This part of the data set records a search for the pressure that brings the mean nearest-neighbour distance of Cd (hcp) to 2.994 Å, to within 0.002 Å, using calculations with PBEsol in the unnamed plane-wave code. Calculations in this data set can be run only at 0, 1, 2, 3 and 4 GPa, and no intermediate settings are available.

A first calculation at 0 GPa returns 3.009 Å.

The result up to here was too high. Given that pressure usually brings the atoms closer together, the appropriate next setting was 1 GPa, and it gave 2.995 Å.

The result falls within the tolerance around the target 2.994 Å, which ended the search after two runs.